## Screening of crystals that contain silicon for minimum direct gap

Calculations with DD-r2SCANH in VASP are used to search 11 crystals that contain silicon for a minimum direct gap of 4.3 eV, within 0.3 eV. One candidate is calculated at a time. All crystal structures had been relaxed with HSE06 before the present calculations were made. For all candidates, the mean atomic mass is available in advance, as given in the following table.

```
candidate  structure  mean atomic mass (u)
CaAu2SiS4       I222                  73.8
SiO2           I-42d                  20.0
ZnCu2SiS4     Pmn2_1                  43.6
SiO2          P3_221                  20.0
SiS2           I-42d                  30.7
Si3N4           P31c                  20.0
SiPb6O8        F-43m                  93.3
SiSn6O8        F-43m                  57.9
SiGe6O8        F-43m                  39.5
SrAu2SiS4       I222                  79.7
SiC           P6_3mc                  20.0
```

Among crystals that contain silicon, a higher mean atomic mass has in earlier results mostly gone with a smaller minimum direct gap. The choice of candidates is guided accordingly.

A first calculation, for ZnCu2SiS4, gives 2.8 eV.

To raise the result, the next crystal has a lower mean atomic mass: SiS2, at 30.7 u. Its calculation gives 5.1 eV.

A linear estimate from the last two results places the target near a mean atomic mass of 35.2 u. The closest remaining candidate is SiGe6O8, at 39.5 u. Its result is 4.4 eV.

This is the crystal in question, and no further candidates are examined.